To find the pressure for which the mean nearest-neighbour distance of InCuAg2 (P3m1) equals 2.667 Å within 0.005 Å, we run a series of r2SCAN calculations in VASP 6.6.1. The calculations are limited to a fixed set of settings, namely 0, 4, 8, 12 and 16 GPa.

The search begins at 0 GPa, with a result of 2.764 Å. It is well established that pressure usually brings the atoms closer together. With the current value too high, the sensible next choice is 8 GPa, and it yields 2.709 Å.

The step helped, though not enough. Continuing to 16 GPa gives 2.667 Å. With the result inside the tolerance around the target of 2.667 Å, the search is complete.